### Adjusting the biaxial strain in the (001) plane to set the effective electron mass of SiGeS4 (I-4)

The target is an effective electron mass of 0.912 mₑ for SiGeS4 (I-4), with a tolerance of 0.009 mₑ. We vary the biaxial strain in the (001) plane and calculate each setting with PBEsol in GPAW 26.7.0. We can run the calculation at -1, 0, +1 and +2 %, and at no other setting.

We start at -1 % and obtain 0.737 mₑ. Because the first run already sat at the end of the range and came out too low, every remaining setting lies on one side of it. We therefore continued with 0 % and obtained 0.792 mₑ.

Drawing a straight line through the last two results, we expect the target at about +2.2 %. The nearest setting we can use is +2 %, and it gives 0.916 mₑ. This meets the target of 0.912 mₑ within the tolerance, so no further runs are needed.

The following table gathers the runs described so far, in the sequence in which they were made.

```
strain (%)  electron mass (mₑ)
-1                       0.737
0                        0.792
2                        0.916
```